Our question concerns GaAlN2 (R3m): which biaxial strain in the (0001) plane yields a mean nearest-neighbour distance of 1.893 Å within 0.001 Å? We proceed by running PBEsol calculations in VASP 6.6.1. Since calculations could be done at -1.6, -0.8, 0, +0.8 and +1.6 % only, the question must be answered among these values.

At 0 %, the starting point, the result is 1.905 Å.
-1.6 % is the next choice: the value is too high, and stretching a crystal usually moves its atoms apart. It yields 1.893 Å.
This lies within the tolerance, so 1.893 Å counts as reached after two runs in total.